Share of Al replaced by In as a means to set the bulk modulus of AlN (zinc blende)

At which share of Al replaced by In does the bulk modulus of AlN (zinc blende) come to 202 GPa, within 3 GPa? This is answered with PBEsol in the unnamed plane-wave code. Values can be obtained at 0, 25, 50, 75 and 100 %, but not in between.

At 50 %, the first run gives 166 GPa. This lies below the target. To find the direction, a second run is made at 25 %. The result is 182 GPa.

This is closer, but still short of the target. The next run goes on to 0 %. It gives 200 GPa. With this, the target is reached. Three runs were needed in total.